Electronic permittivity of SiC (P6_3mc) as a function of biaxial strain in the (10-10) plane

r2SCAN calculations in the unnamed plane-wave code locate the biaxial strain in the (10-10) plane that gives SiC (P6_3mc) an electronic permittivity of 6.608, within 0.004. We can run calculations only at -1, -0.5, 0, +0.5 and +1 %.

At -1 %, the first run yields 6.568. The search opens at the extreme end of the range, and the result there is too low. That leaves settings on one side only. We run 0 % next and obtain 6.608. That meets the target of 6.608 within the tolerance, and the search stops.